Goal: find the biaxial strain in the (0001) plane at which the mean nearest-neighbour distance of Ga3SbN2 (P3m1) is 2.0802 Å, give or take 0.0006 Å. The calculations are done with r2SCAN+rVV10 in VASP. Runs can only be done at the following settings: 0, +0.75, +1.5 and +2.25 %.

Our first run is at 0 %, with a result of 2.0753 Å. The value so far is too low. Since stretching a crystal usually moves its atoms apart, the next setting to try is +0.75 %, and it gives 2.0803 Å. This falls inside the tolerance, so the search is finished.